### Search among crystals of four elements for a target maximum zone-centre phonon frequency without LO shift

Among 8 crystals of four elements, one with a maximum zone-centre phonon frequency without LO shift of 1117 cm⁻¹ is sought. The tolerance is 10 cm⁻¹. Candidates are calculated one after another with r2SCAN in the unnamed code.

For each candidate, the mean nearest-neighbour distance is already known from previous calculations. The table collects these values.

```
candidate,structure,mean nearest-neighbour distance (Å)
KLaTi2O6,Fm-3m,2.112
Ba2HfTiO6,Pmm2,2.140
Al2CuAsS2,I-4m2,2.326
BaSr2Ti3O9,P-3m1,2.126
Sc2GaIn2N5,C2/m,2.207
BaMgSO,Cmcm,2.317
ZrHfGe2O8,Pmmm,1.962
LiAgB2C2,P-3m1,1.910
```

Within crystals of four elements, the maximum zone-centre phonon frequency without LO shift is mostly lower where the mean nearest-neighbour distance is larger. This rule from earlier results directs the search.

BaMgSO is calculated first. It gives 671 cm⁻¹. This is below the target. The next crystal is ZrHfGe2O8, whose mean nearest-neighbour distance of 1.962 Å is smaller. It gives 889 cm⁻¹. This result is too low. A crystal with a smaller mean nearest-neighbour distance is therefore next. This is LiAgB2C2, with a mean nearest-neighbour distance of 1.910 Å. It gives 1123 cm⁻¹. The result matches the target of 1117 cm⁻¹ within the tolerance. The search ends with this crystal.